# Adjusting biaxial strain in the (111) plane to reach a set in-plane stress for MnHg (CsCl type)

For MnHg (CsCl type), the biaxial strain in the (111) plane that gives an in-plane stress of -2.656 GPa, within 0.500 GPa, is sought here with MACE-MPA-0 in MACE 0.3.16. Calculations can be carried out only at the following settings: -3, -1.5, +1.5 and +3 %.

The first run, at -3 %, gives -5.231 GPa. At this stage the value is too low. Given that more stretching needs more tensile stress, +1.5 % is the setting to try next, and it gives 2.229 GPa. Drawing a straight line through the last two results points to about -1.4 %. At -1.5 %, the nearest setting available, the result is -2.539 GPa. This meets the target of -2.656 GPa within the tolerance, and no further runs are needed after three runs.